This search looks for the biaxial strain in the (100) plane that gives Fe2PdPt (P4/mmm) a mean nearest-neighbour distance of 2.6719 Å, within 0.0040 Å. All runs use MACE-MPA-0 in MACE 0.3.16. Runs can only be done at the following settings: -3, -2, -1 and 0 %.

The first result, at 0 %, is 2.6961 Å.
So far the result is too high. The physics helps here: stretching a crystal usually moves its atoms apart. Following that, we go to -1 %, which gives 2.6692 Å.
The target of 2.6719 Å is met within the tolerance, and the search ends here.